To identify which of 12 crystals that contain cadmium has a density of 5.68 g/cm³ within 0.06 g/cm³, we compute the density of individual candidates sequentially with Stillinger-Weber in LAMMPS 22 Jul 2025.

For every candidate, the mean atomic mass is available beforehand and is summarized in the table.

| candidate | mean atomic mass (u) |
|---|---|
| ZnCd2S3 (I-4m2) | 64.4 |
| ZnCd3Se2S2 (Pmm2) | 78.1 |
| ZnCd3Se4 (Cm) | 89.8 |
| Cd3TeSe2 (Cm) | 103.8 |
| Cd6TeS5 (C2) | 80.2 |
| Cd2Hg2SeS3 (P3m1) | 100.1 |
| CdTe (wurtzite) | 120.0 |
| Zn3Cd2HgS6 (P3m1) | 67.8 |
| Zn2Cd4Te4SeS (C2) | 100.2 |
| CdHg2Te2Se (Imm2) | 141.3 |
| ZnCdSeS (P3m1) | 72.2 |
| ZnCd4Te3Se2 (R3m) | 105.6 |

Within crystals that contain cadmium, a higher mean atomic mass has mostly been found together with a higher density in previous results, and this observation informs which candidate is examined next.

Calculation of the density of ZnCd2S3, the first candidate, gives 4.65 g/cm³. With the result too low, Cd2Hg2SeS3 is selected for its higher mean atomic mass (100.1 u). Its calculated value is 6.47 g/cm³. Drawing a straight line through the last two points, the target corresponds to a mean atomic mass near 84.6 u. Of those left, Cd6TeS5 is closest at 80.2 u, and its result is 5.08 g/cm³. The linear estimate based on the preceding two results gives a mean atomic mass of roughly 88.8 u. We therefore calculate ZnCd3Se4 (89.8 u), the closest remaining candidate, and obtain 5.65 g/cm³. This crystal is therefore the one sought, and the search ends after four runs.